Which of 13 crystals that contain chlorine has a formation energy of −0.303 eV/atom, within 0.050 eV/atom? Candidates are run in turn with PBEsol in the unnamed code.

The mean nearest-neighbour distance of each candidate is known from earlier calculations and is listed below.

| candidate | mean nearest-neighbour distance (Å) |
|---|---|
| Cs4GeSnI7Cl5 (P1) | 2.82 |
| Ag10P2S8ICl3 (Cm) | 2.34 |
| Cs2Pb2Br3Cl3 (P4mm) | 3.08 |
| Cd3Br3ClF2 (Fmm2) | 2.38 |
| K4I2BrCl (I4/mmm) | 3.52 |
| La2I2NCl (P-4m2) | 2.95 |
| Cs3TlSn2Cl12 (P-4m2) | 2.70 |
| NaAgCl2 (Pmmn) | 2.73 |
| Cd3Br2Cl2F2 (Fmmm) | 2.37 |
| Li2TaNbP2Cl2 (P-6m2) | 2.46 |
| NiCl (rock salt) | 2.43 |
| Cs2InAgBr5Cl (I4mm) | 2.88 |
| Pb5Br8Cl2 (P4/n) | 3.03 |

Guiding rule, from earlier results for crystals that contain chlorine: the mean nearest-neighbour distance and the formation energy mostly move in opposite directions, so a larger mean nearest-neighbour distance points to a lower formation energy. Starting with Cs4GeSnI7Cl5, the calculated formation energy is −1.256 eV/atom. The value falls short of the target. Next is Cd3Br2Cl2F2, which has a smaller mean nearest-neighbour distance (2.37 Å). Result: −1.292 eV/atom. Contrary to the guiding rule, Cd3Br2Cl2F2 is further from the target. Other factors besides mean nearest-neighbour distance are involved, and the search goes on. Since the result is below target, Ag10P2S8ICl3 is chosen for its smaller mean nearest-neighbour distance of 2.34 Å. It gives −0.282 eV/atom. This crystal meets the target, and no further candidates need to be checked.